We look among 10 crystals of space group Cmc2_1 for one with a minimum direct gap of 3.2 eV, within 0.1 eV. The candidates are calculated one after the other with r2SCAN, using VASP 6.6.1. Previous calculations provide the volume per atom of each candidate, and the table below gathers them together.

```
candidate  volume per atom (Å³)
Zn2CdTe3                 30.624
AlGa2N3                  11.078
Mg2ZnSe2S                23.784
MgCd2S3                  24.454
Mg2CdSe2S                25.832
B2O3                      7.486
Ba2YInSe5                30.394
RbKS3                    28.764
Zn2CdSe3                 24.624
Mg2HgSe2S                26.048
```

Within crystals of space group Cmc2_1, earlier calculations suggest that a larger volume per atom usually comes with a smaller minimum direct gap. That tendency guides which candidate is tried next.

Starting with Ba2YInSe5, we obtain a minimum direct gap of 1.6 eV.

Since the value falls short of the target, the next candidate should have a smaller volume per atom. This is Zn2CdSe3, at 24.624 Å³, which yields 1.6 eV.

The result is below the target. We therefore move to a smaller volume per atom and take Mg2ZnSe2S (23.784 Å³), which gives 3.1 eV.

That matches the target, 3.2 eV, and the search ends here.